We used SIESTA with BLYP to work out which biaxial strain in the (0001) plane gave Al2AsP (P3m1) a band gap of 1.653 eV, allowing 0.007 eV either way. Before any of this, the crystal structures had been relaxed with r2SCAN. Only the settings -0.75, 0, +0.75 and +1.5 % are admissible for the calculations.

We opened with a run at 0 %. It returned 1.600 eV. The value so far was too low. One point could not tell us the direction, so a second run at +0.75 % was needed, and it gave 1.652 eV. So we had hit the target within the tolerance and stopped.